At which share of In replaced by Al does the volume per atom of In2O3 (C2/m) come to 12.190 Å³, within 0.200 Å³? Calculations with SevenNet-l3i5 in SevenNet 0.13.0 answer the question. The data set contains runs at 0, 25, 50, 75 and 100 % only.

We start at 25 % and obtain 12.789 Å³. Too high, but one run leaves the direction unknown. We therefore run at 0 %, which yields 13.793 Å³.

The last two runs, joined by a straight line, point to about 40 %. The closest available setting, 50 %, gives 12.208 Å³. With this result inside the tolerance, the search is complete.

The following table records all runs from this section in the order they ran.

```
share replaced (%)  volume per atom (Å³)
25                                12.789
0                                 13.793
50                                12.208
```